### Finding the strain along [100] under uniaxial stress at which Mg3HgTe3S (Pmm2) reaches a chosen uniaxial stress

Our question concerns Mg3HgTe3S (Pmm2): for which strain along [100] under uniaxial stress is its uniaxial stress equal to 0.17 GPa, within a tolerance of 0.04 GPa? We answer it by calculation, using the unnamed plane-wave code with PBEsol. The calculations can be carried out only at the following settings: -1, -0.5, +0.5 and +1 %.

Our starting point is +1 %, which gives 0.35 GPa.

Our result is too high, and we use what is known to decide the next step. As more stretching needs more tensile stress, the appropriate setting is +0.5 %. With it we obtain 0.18 GPa. The result meets the target of 0.17 GPa within the tolerance, and no further runs are needed.